# Locating a crystal with a set effective hole mass among crystals that contain silicon

Among 10 crystals that contain silicon, one with an effective hole mass of 0.298 mₑ (tolerance 0.030 mₑ) is sought. Candidates are calculated one by one using TASK in GPAW. Relaxation of the structures had been done separately with HSE06. The candidates and their band gaps, as obtained in earlier calculations, are listed here.

```
candidate           band gap (eV)
CaAu2SiS4 (I222)             2.70
SiC (zinc blende)            1.97
Au2SiPbS4 (I222)             2.69
ZrSiGeSnO8 (I-4m2)           4.69
CdSiP2 (I-42d)               2.11
MgCuAgSiS4 (I-4)             2.91
SrAu2SiS4 (I222)             2.49
SiGe (P-6m2)                 1.00
CdCuAgSiTe4 (I-4)            1.13
MgMnCu4Si2S8 (Pm)            2.21
```

Among crystals that contain silicon, a larger band gap has mostly gone with a larger effective hole mass in earlier results, and the search uses this to choose the next candidate.

First candidate: Au2SiPbS4. Calculated effective hole mass: 0.825 mₑ.

The result is too high. SiC, with a smaller band gap (1.97 eV), follows and gives 0.455 mₑ.

This is too high, so a crystal with a smaller band gap is next: CdCuAgSiTe4, with 1.13 eV. It gives 0.288 mₑ.

This is the crystal that was looked for, and the search ends.